## A crystal with a chosen elastic constant C33 among crystals of space group P-6m2 that contain germanium

We looked for a crystal among 13 crystals of space group P-6m2 that contain germanium whose elastic constant C33 is 176 GPa, within 10 GPa, calculating one candidate at a time using SevenNet-l3i5 in SevenNet. Below, each candidate is listed with its formation energy as found in earlier calculations.

<table>
<tr><th>candidate</th><th>formation energy (eV/atom)</th></tr>
<tr><td>Mo2GeC</td><td>-0.10</td></tr>
<tr><td>In2CdGeO6</td><td>-1.31</td></tr>
<tr><td>MgAu4Ge</td><td>-0.21</td></tr>
<tr><td>Ir6GePb</td><td>0.27</td></tr>
<tr><td>Ni4Si3Ge3</td><td>-0.30</td></tr>
<tr><td>Pd4GePb</td><td>-0.31</td></tr>
<tr><td>Sc2ZnGeN4</td><td>-0.68</td></tr>
<tr><td>HfPd4Ge</td><td>-0.62</td></tr>
<tr><td>Sc2CoGeN4</td><td>-0.61</td></tr>
<tr><td>La3ScGe3</td><td>-0.77</td></tr>
<tr><td>Pd8SiGe3</td><td>-0.49</td></tr>
<tr><td>CoPd2RuGe2</td><td>-0.21</td></tr>
<tr><td>MgCo4Ge</td><td>0.02</td></tr>
</table>

Within crystals of space group P-6m2 that contain germanium, the formation energy and the elastic constant C33 have mostly risen together in earlier results: a higher formation energy, a higher elastic constant C33. That helps decide where to look.

The search begins with CoPd2RuGe2, which gives 325 GPa. Too high, so we looked for a lower formation energy. The choice is La3ScGe3, whose formation energy is -0.77 eV/atom, and the result is 42 GPa. A linear estimate from the last two results points to a formation energy near -0.50 eV/atom. The closest remaining candidate is Pd8SiGe3, at -0.49 eV/atom, which yields 169 GPa. This crystal is the one we were looking for, so the search stops here.